## Dependence of the density of states near the Fermi level of MgAu (CsCl type) on the thickness of a film with (110) faces

Which thickness of a film with (110) faces brings the density of states near the Fermi level of MgAu (CsCl type) to 0.299 states/eV per atom, within 0.005 states/eV per atom, was established by successive PBE+D3 calculations with CP2K. Before the calculations, the structures were relaxed with PBEsol. Calculations are available only at 6.9, 11.5, 16.1 and 20.8 Å, so the search is confined to these settings.

A first run at 16.1 Å produces 0.319 states/eV per atom. This is too high, and a single run does not show in which direction to move, so a second calculation is made at 11.5 Å. It gives 0.332 states/eV per atom. The previous step went the wrong way, so the setting was moved in the opposite direction, to 20.8 Å, where the value is 0.299 states/eV per atom. This lies within the tolerance, and the search ended there.